**Finding a crystal with a given ionisation energy among sheets that contain selenium**

Among 10 sheets that contain selenium, which one has an ionisation energy close to 6.101 eV? We accept anything within 0.050 eV. Each run is an HSE06+D3(BJ) calculation in VASP. The geometries were fixed in advance. They had been relaxed with PBE+D3(BJ).

From earlier calculations, we already know the band gap of each candidate. Here they are.

| candidate | form | band gap (eV) |
|---|---|---|
| As2Se3 | 2 layers | 0.853 |
| InSe | single layer | 2.498 |
| GeSn2Se6 | single layer | 0.998 |
| GaSe | 2 layers | 2.374 |
| Sb2Te2Se | single layer | 0.986 |
| SnSeS | single layer | 1.653 |
| Sb4Se3S3 | 2 layers | 1.480 |
| Bi2Se2S | parallel, Se over S | 0.951 |
| Sb2Se3 | 2 layers | 1.213 |
| Al2SeS | single layer | 2.873 |

Among sheets that contain selenium, earlier results link the two properties. A larger band gap mostly comes with a higher ionisation energy. That guides the next choice. We start with Sb2Se3. The result is 5.328 eV. That is too low. So we want a crystal whose band gap is larger. We take GaSe, with a band gap of 2.374 eV. It gives 5.929 eV. Use the last two results for a linear estimate. It gives a band gap near 2.706 eV. The best match left is Al2SeS, at 2.873 eV, which gives 6.609 eV. Draw a straight line through the last two results. It puts the target at a band gap of about 2.500 eV. Of the crystals left, InSe comes nearest, at 2.498 eV. It gives 6.514 eV. Look at the window first. By our rule and the results, the band gap we want sits between 2.374 eV and 2.498 eV. Now look at what is left to try. Nothing untried lands between those two values. The nearest result came from GaSe, with 5.929 eV.